The aim of this search is to identify, among 13 single layers, one whose effective hole mass equals 2.3 mₑ to within 0.1 mₑ. Each candidate was calculated individually with VASP at the rVV10 level.

Earlier calculations provide the band gap for every candidate. These values are collected in the following table.

```
candidate  band gap (eV)
Th2SeS5              1.5
Hf4SeS7              1.1
HfIn2Se3             0.5
SnS2                 1.4
V2MoO8               1.2
InS                  1.5
GeSnF4               3.9
WTe2                 1.0
HfS2                 1.3
MgPSe3               1.9
MoSe2                1.4
Al2Se5               1.4
SnBiSbTe4            0.7
```

Earlier results for single layers show that those with a larger band gap mostly have a larger effective hole mass, and this trend was used to guide the choice of candidates. The calculation for SnS2, the first candidate, gives 0.5 mₑ. The value lies below the target. The next candidate, MgPSe3, has a larger band gap of 1.9 eV and yields 0.6 mₑ. Since the result is too low, a candidate with a larger band gap was selected, namely GeSnF4 (3.9 eV), which gives 2.3 mₑ. This is the crystal sought, identified after three runs.